# On the share of Br replaced by I required for a given volume per atom of CsTlBr3 (cubic perovskite)

The aim was a volume per atom of 43.902 Å³ for CsTlBr3 (cubic perovskite), to within 0.500 Å³, by adjusting the share of Br replaced by I. The calculations used PBE in VASP 6.6.1. It should be said that the calculations are restricted to 0, 33.3, 66.7 and 100 %.

At 0 %, the calculation gives 40.545 Å³. Since the starting point was an extreme setting and the result was too low, the search can only move in one direction. The next candidate is 33.3 %, and it yields 43.561 Å³. This lies within the tolerance, so the search ends here.